Among 9 crystals of space group P4/mmm, a crystal with an elastic constant C33 of 279 GPa ± 9 GPa is sought. Candidates are calculated one by one with PET-MAD-S 1.6 in UPET 0.3.1. For each candidate, the mean nearest-neighbour distance from earlier calculations is as follows.

| candidate | mean nearest-neighbour distance (Å) |
|---|---|
| CuPbPF | 2.278 |
| Pt5Rh | 2.748 |
| CaPb3Se2S2 | 3.014 |
| GaBiN2 | 2.374 |
| VZn6Mo | 2.670 |
| Cs2GeSnBr6 | 3.032 |
| NbWCN | 2.174 |
| YScN2 | 2.355 |
| InAlN2 | 2.194 |

Among crystals of space group P4/mmm, a larger mean nearest-neighbour distance mostly goes with a lower elastic constant C33, according to earlier results. The choice of the next candidate follows this trend.

Starting with InAlN2 gives 347 GPa. Since the result exceeds the target, the search turns to YScN2, whose mean nearest-neighbour distance is larger, at 2.355 Å. Its result is 347 GPa. The value is above the target. The next candidate, GaBiN2, has a larger mean nearest-neighbour distance (2.374 Å) and gives 273 GPa. This is within the tolerance of the target, so this crystal is the one sought.